## A crystal with the wanted band gap among crystals that contain potassium

Question: which of 12 crystals that contain potassium reaches a band gap of 1.9 eV, to within 0.2 eV? Candidates are run one after another with HSE06@PBE in GPAW. The crystal structures were relaxed with PBE before these calculations.

The table below gives the known mean atomic mass of each candidate.

| candidate | structure | mean atomic mass (u) |
|---|---|---|
| KGaF4 | I4/mcm | 30.8 |
| K2Se5 | P2_12_12_1 | 67.6 |
| RbK3Pd6Te8 | C2 | 103.4 |
| K2MgGeO4 | F-43m | 29.9 |
| KNaCl2 | R-3m | 33.2 |
| KLaZr2O6 | Amm2 | 45.6 |
| KLiSO4 | P6_3 | 20.3 |
| KTlF3 | Fm-3m | 60.1 |
| K2SnCl6 | P4/mnc | 45.5 |
| KNa2SbI6 | P4/m | 96.8 |
| KNaHI | P4mm | 47.5 |
| KCaF3 | cubic perovskite | 27.2 |

For crystals that contain potassium, earlier results point to a rule: a higher mean atomic mass usually means a smaller band gap. That guides the choice of candidates.

We start with KNaCl2, which gives 6.2 eV. Since that is too high, we pick K2Se5, whose mean atomic mass is higher at 67.6 u. Its result is 1.8 eV. That matches the target of 1.9 eV, so the search ends here.